The aim is to find, among 11 point defects in crystals that contain germanium, one with a gap between filled and empty levels of 0.87 eV to within 0.10 eV. Each candidate is calculated in turn with HSE06 in the unnamed code. Earlier calculations already provide the change in volume per atom for every candidate, listed here.

\begin{tabular}{lrrr}
\hline
candidate & crystal structure & defect & change in volume (\%) \\
\hline
Al6Ge5 & R-3c & As-doped, cell of 66 atoms & -0.006 \\
Sc2Ge2O7 & C2/m & In-doped, cell of 33 atoms & 3.722 \\
GeTe & R3m & Ru-doped, cell of 32 atoms & -2.553 \\
BeCdGe2As4 & I-4 & Si-doped, cell of 40 atoms & -0.490 \\
Ge & P6\_3/mmc & H-doped, cell of 48 atoms & -1.286 \\
Sr2GeO4 & Ama2 & Y-doped, cell of 28 atoms & 1.343 \\
In2Ge2O7 & C2/m & B-doped, cell of 33 atoms & -3.171 \\
Mg2Ge & antifluorite & Ca-doped, cell of 24 atoms & 2.711 \\
ZnCu2GeS4 & I-42m & 3.12\% Cl & 0.898 \\
Mg2GeO4 & spinel & Se-doped, cell of 56 atoms & 3.575 \\
La2MgGeO6 & R-3 & Bi-doped, cell of 70 atoms & 3.016 \\
\hline
\end{tabular}

For point defects in crystals that contain germanium, earlier results link a larger change in volume per atom to a larger gap between filled and empty levels in most cases. Candidates are picked with this in mind. Starting with Ru-doped GeTe, we obtain 0.58 eV. The result falls short of the target. We move to a larger change in volume per atom and take H-doped Ge (-1.286 %), which yields 0.00 eV. With H-doped Ge, the result moved away from the target despite its change in volume per atom. The change in volume per atom is therefore not all that counts, and we continue. Since the value is below the target, we turn to ZnCu2GeS4 with 3.12% Cl, with a larger change in volume per atom of 0.898 %. It returns 0.94 eV. The result is close enough to 0.87 eV, and this crystal completes the search.